Which of 13 crystals that contain barium has a mean nearest-neighbour distance of 2.0801 Å, within 0.0500 Å? We calculate the mean nearest-neighbour distance for one candidate at a time with PBEsol in VASP. We already know the mean atomic mass of each candidate. The values follow.

| candidate | mean atomic mass (u) |
|---|---|
| BaTiO3 (P6_3/mmc) | 46.6 |
| BaMo6S8 (R-3) | 64.6 |
| BaFe2SnO6 (P4/mmm) | 46.4 |
| Ba3Sc2S6 (I4/mmm) | 63.1 |
| BaLiP (P6_3/mmc) | 58.4 |
| BaTaSe2 (P-6m2) | 119.1 |
| Ba3Hf2TiO9 (P-3m1) | 64.1 |
| BaSnS3 (P4mm) | 70.4 |
| Ba3SrCl8 (Pm-3m) | 65.3 |
| BaCl2 (fluorite) | 69.4 |
| Ba4Bi3 (I-43d) | 168.0 |
| BaY2Zr (P-6m2) | 101.6 |
| BaCaZrHfO6 (Pm) | 54.3 |

Among crystals that contain barium, a higher mean atomic mass mostly goes with a larger mean nearest-neighbour distance, according to earlier results. The search uses this to choose among the candidates.

We start with Ba4Bi3, which gives 3.5204 Å. Too high, so we turn to Ba3SrCl8, whose mean atomic mass of 65.3 u is lower. It gives 3.0547 Å. The result lies above the target. We move to a lower mean atomic mass and take BaFe2SnO6 (46.4 u), which yields 2.0554 Å. This crystal is the one the search looks for, so the search ends here.